For MgZnO2 (Pmn2_1), the goal is a maximum zone-centre phonon frequency without LO shift of 531.8 cm⁻¹ within 1.0 cm⁻¹, and PBE calculations in VASP are used to find the biaxial strain in the (001) plane that achieves it. Only the settings -0.8, 0, +0.8 and +1.6 % were available for the calculations, and any answer must be drawn from them.

A first calculation at +0.8 % gives 524.7 cm⁻¹.

The result lies below the target, and with only one run the direction is unknown, so a second run follows at 0 %, giving 531.6 cm⁻¹. That is close enough to the target of 531.8 cm⁻¹, and the search is complete after two runs.